Formation energy across crystals of space group Pnma: finding a crystal with a set value

Among 13 crystals of space group Pnma, we search for one with a formation energy of -2.280 eV/atom within 0.080 eV/atom, calculating each candidate separately with PBE+U in VASP. Already available for each candidate is its mean atomic mass, as listed here.

| candidate | mean atomic mass (u) |
|---|---|
| CrBeCoO4 | 26.28 |
| MnTeO3 | 46.11 |
| VTlNiO4 | 54.00 |
| MgCrCuO4 | 29.12 |
| EuAg2Te2 | 124.58 |
| NiTeO3 | 46.86 |
| GdSO4F | 38.90 |
| EuErLuO4 | 79.74 |
| Eu2MoB2 | 84.30 |
| CaVO3 | 27.80 |
| KMnCrO4 | 30.00 |
| Ni2BO3F | 27.88 |
| MgCrCoO4 | 28.46 |

Here we rely on earlier results for crystals of space group Pnma, in which a higher mean atomic mass mostly goes together with a higher formation energy. For NiTeO3, the first candidate, the result is -1.388 eV/atom. To bring the result down, the search picks a crystal with a lower mean atomic mass: CrBeCoO4 (26.28 u). It gives -2.232 eV/atom. This is the crystal we were looking for, so the search ends.